The biaxial strain in the (001) plane at which CoNiPt2Si4 (Pm) attains a prescribed volume per atom

This section seeks the biaxial strain in the (001) plane for which CoNiPt2Si4 (Pm) attains a volume per atom of 13.860 Å³, allowing a deviation of 0.030 Å³. The volume per atom is calculated with PET-OMat-S using UPET 0.3.1. Runs were possible at 0, +1.5, +3 and +4.5 % only, and the discussion below is confined to these settings.

As a starting point, the calculation at 0 % gives 13.646 Å³. At +3 %, the calculation gives 14.046 Å³. This setting was selected because the preceding value was too low and because stretching a crystal usually gives it more volume. Linear estimation from the two latest runs suggests a setting of about +1.6 %. The nearest available choice, +1.5 %, is calculated next and yields 13.848 Å³. With this result, the target of 13.860 Å³ is met within the tolerance, and the search concludes after three runs.